Which of 9 crystals that contain selenium has a minimum direct gap of 1.50 eV, within 0.04 eV? To answer this, candidates are calculated one after another with HSE06@PBE in GPAW. The calculations used crystal structures that had been relaxed beforehand with r2SCAN. Below, the table lists the mean atomic mass of each candidate, which is already known.

| candidate | structure | mean atomic mass (u) |
|---|---|---|
| Zn2CdSeS2 | P3m1 | 64.4 |
| Cd4Te3Se | I-42m | 113.9 |
| Li2Se | antifluorite | 31.0 |
| CdSe3C | R-3c | 72.3 |
| Cd3Se2S | Cm | 87.9 |
| Zn5PbSe6 | P3m1 | 84.0 |
| GeSnTeSe | R3m | 99.5 |
| Cd3Se2S | Imm2 | 87.9 |
| Zn6Se5S | Cm | 68.3 |

The next candidate was chosen using a trend from earlier results for crystals that contain selenium: a higher mean atomic mass mostly goes with a smaller minimum direct gap. The first candidate is Zn2CdSeS2, and its minimum direct gap comes out as 1.58 eV. The result is above the target, so we choose a crystal with a higher mean atomic mass, namely Zn6Se5S (68.3 u). It gives 2.39 eV. Against the rule of thumb, Zn6Se5S gives a result further from the target. The mean atomic mass alone therefore does not decide the outcome, and the search goes on. Since the value is too high, the next candidate is Cd3Se2S (Cm), with a higher mean atomic mass of 87.9 u. Its result is 1.50 eV. The result matches the target of 1.50 eV within the tolerance, so this crystal is the one sought.